Here the question is at which biaxial strain in its plane the minimum direct gap of VSbC2 (single layer) comes to 1.397 eV (within 0.010 eV). Calculations with PBE in VASP 6.6.1 provide the answer. Runs are available at -1.2, 0, +1.2 and +2.4 % and at no other settings.

Beginning at -1.2 %, we find 1.469 eV.

Because the first run was already at a limit of the range and came out too high, the remaining choices all fall on one side. 0 % was next in line and produced 1.393 eV.

That result lies within the tolerance, and no further runs were needed. The search took two runs in total.